**Finding the strain along [111] under uniaxial stress that gives AgRuO3 (Fd-3m) a wanted volume per atom**

We want to find the strain along [111] under uniaxial stress at which the volume per atom of AgRuO3 (Fd-3m) reaches 12.470 Å³, within 0.004 Å³. To answer this, we run calculations with PET-OMAD-S in UPET 0.3.1. Our runs are limited to the settings 0, +0.5, +1 and +1.5 %.

At 0 %, our first run yields 12.383 Å³. The current value is too low, and stretching a crystal usually gives it more volume. The next setting is therefore +0.5 %. It returns 12.411 Å³.

The last two runs suggest, by a straight line, that the target lies at about +1.55 %. We therefore run at +1.5 %, the closest available choice, and get 12.468 Å³. This lies within the tolerance of the target, so the search ends after three runs.

Here are all the runs described above, listed from first to last:

```json
[
  {"strain (%)": 0, "volume per atom (Å³)": 12.383},
  {"strain (%)": 0.5, "volume per atom (Å³)": 12.411},
  {"strain (%)": 1.5, "volume per atom (Å³)": 12.468}
]
```